# A target minimum optical phonon frequency among crystals of space group P6_3mc

The search covers 13 crystals of space group P6_3mc and seeks a minimum optical phonon frequency of 23.8 cm⁻¹, within 3.0 cm⁻¹. Each step is one PBE calculation in GPAW 26.7.0.

From earlier calculations, the candidates have the following mean nearest-neighbour distances:

```
candidate  mean nearest-neighbour distance (Å)
CaGa2GeTe                               2.7111
MgZnSe2                                 2.5093
ZnS                                     2.3564
NbAlC2                                  2.0125
WC                                      2.0096
SiC                                     1.8984
Hg2SeS                                  2.6310
NbTlC2                                  2.0853
Zn2SeS                                  2.3859
SnC                                     2.1975
VSiC2                                   1.9179
HgZnTe2                                 2.7240
Cd3Te2Se                                2.7656
```

In earlier results for crystals of space group P6_3mc, mean nearest-neighbour distances and minimum optical phonon frequencies mostly move in opposite directions. A larger mean nearest-neighbour distance thus suggests a lower minimum optical phonon frequency.

CaGa2GeTe is calculated first and gives 30.6 cm⁻¹.

To lower the result, the next crystal has a larger mean nearest-neighbour distance: Cd3Te2Se, 2.7656 Å, giving 18.7 cm⁻¹.

Drawing a straight line through the last two results gives a mean nearest-neighbour distance of about 2.7422 Å. The closest remaining crystal is HgZnTe2, at 2.7240 Å, with 20.3 cm⁻¹.

All three runs are done, and none gives the wanted crystal. By the search rule and the results, its mean nearest-neighbour distance should be between 2.7111 Å and 2.7240 Å, but no untried candidate falls there. The closest result was 20.3 cm⁻¹, for HgZnTe2.